**Tuning the lattice parameter b of NaTaO3 (Pnma) through the pressure**

This search aims to find the pressure at which NaTaO3 (Pnma) attains a lattice parameter b of 7.72 Å, to within 0.01 Å, using PBEsol calculations in VASP. Runs were possible at 0, 2, 4, 6 and 8 GPa and at no other settings, which limits the question to these points.

The first run, at 6 GPa, gives 7.68 Å.

The value so far was too low. Because pressure usually shortens the lattice parameters, the next run used 4 GPa, which gave 7.71 Å. The result falls within the tolerance, which ends the search after two runs.